For HfSn3O8 (P-42m), the task is to find the pressure at which the volume per atom equals 11.20 Å³ to within 0.02 Å³. The runs below are r2SCAN calculations done in the unnamed code. You may choose only among 0, 2, 4 and 6 GPa, since no other settings can be run.

As a starting point, we take 0 GPa. The result is 11.32 Å³. To correct a value that is too high, we use the fact that pressure lowers the volume per atom. This leads to 2 GPa, and the run gives 11.19 Å³. Since this is close enough to 11.20 Å³, the search is complete.